Share of O replaced by N as a means of setting the distance to the site's neighbours of Mg2ZrO4 (I-42d)

The question taken up next concerns Mg2ZrO4 (I-42d): which share of O replaced by N gives it a distance to the site's neighbours of 2.04 Å, to within 0.01 Å? It is settled by calculations with SevenNet-l3i5 in SevenNet. Calculations are available at 0, 3.12, 6.25 and 12.5 % and at no other settings.

Starting at 12.5 % gives a value of 2.09 Å. Too high a value from the first run, made at the end of the available range, leaves only one direction open. The next run therefore uses 6.25 % and gives 2.07 Å. Still short of the target after a step in the correct direction, the search continues at 0 %, which gives 1.99 Å. Drawing a straight line through the two latest points, one expects the target at roughly 3.9 %. At 3.12 %, the nearest setting available, the calculation gives 2.04 Å. Since this falls within the tolerance, the search is complete.